Finding a crystal with a given defect formation energy among germanium vacancies

The search runs over 8 germanium vacancies. The target defect formation energy is 8.1 eV, within 0.3 eV. One candidate at a time gets a MACE-MPA-0 calculation in MACE. From earlier calculations, we already know the outward shift of the neighbours of each candidate. Here they are.

\begin{tabular}{lrrr}
\hline
candidate & crystal structure & defect & mean outward shift of neighbours (Å) \\
\hline
Si3GeSnC3 & P3m1 & Ge vacancy, cell of 31 atoms & -0.328 \\
Ge3C & P3m1 & Ge vacancy (next to 3 C), cell of 35 atoms & 0.302 \\
Cs2TiGe3O9 & P6\_3/m & Ge vacancy, cell of 29 atoms & 0.091 \\
Cr3Fe3Ge2 & P-6m2 & Ge vacancy (site 1 of 2), cell of 23 atoms & -0.088 \\
Ge3N4 & I-43d & Ge vacancy, cell of 27 atoms & 0.124 \\
SiGe7 & R3m & Ge vacancy (site 4 of 7), cell of 31 atoms & -0.304 \\
Ge11C & P3m1 & Ge vacancy (site 11 of 11), cell of 35 atoms & -0.375 \\
Si4Ge4SnC & Cm & Ge vacancy (site 1 of 4), cell of 29 atoms & -0.420 \\
\hline
\end{tabular}

Earlier results for germanium vacancies show a trend. Those with a larger outward shift of the neighbours mostly have a higher defect formation energy. We use this to guide the choice. Take the Ge vacancy in Si4Ge4SnC first. It gives 0.6 eV. The result is too low, so the next outward shift of the neighbours should be larger. The Ge vacancy in Cs2TiGe3O9 has 0.091 Å. It gives 10.0 eV. A linear estimate from the last two points says the outward shift of the neighbours should be about -0.012 Å. The closest remaining candidate is the Ge vacancy in Cr3Fe3Ge2, with -0.088 Å. Its result is 2.5 eV. Let me write down the range: -0.088 Å to 0.091 Å. That is where the outward shift of the neighbours of the crystal we want should fall, given the rule and the results so far. Next to it go the untried candidates. None of them fits inside the range. The search closes after three runs, with the Ge vacancy in Cs2TiGe3O9 nearest at 10.0 eV.